The target was a transverse speed of sound of 2.119 km/s, within 0.020 km/s. The candidates were 10 crystals of space group P2/m that contain platinum. I calculated one at a time, with SevenNet-0 in SevenNet. The table lists the volume per atom of every candidate. These values come from earlier calculations.

```
candidate	volume per atom (Å³)
Au2PdPt	16.80
CoNi2Pt	12.26
FeNiPtIr	13.25
Ni2PdPt	13.50
Cu5Pt3	13.50
Fe4Ni5Pt	11.71
Fe2Ni4CuPt	11.83
MnFeNiPt	12.09
Cu2AgPt	14.51
MnNi2Pt	12.81
```

Among crystals of space group P2/m that contain platinum, a larger volume per atom mostly goes with a lower transverse speed of sound. That guides the choice here.

The first run was for Au2PdPt. It gave a transverse speed of sound of 1.243 km/s.

That falls short. A crystal with a smaller volume per atom should help, so I ran FeNiPtIr, whose volume per atom is 13.25 Å³. It gave 1.887 km/s.

The last two results, on a straight line, call for a volume per atom near 11.97 Å³. Among the remaining crystals, MnFeNiPt is closest with 12.09 Å³. Its result was 2.294 km/s.

A linear estimate from the last two results points to a volume per atom near 12.59 Å³. The closest remaining candidate is MnNi2Pt (12.81 Å³). The result was 2.112 km/s.

This one fits, so I stopped here.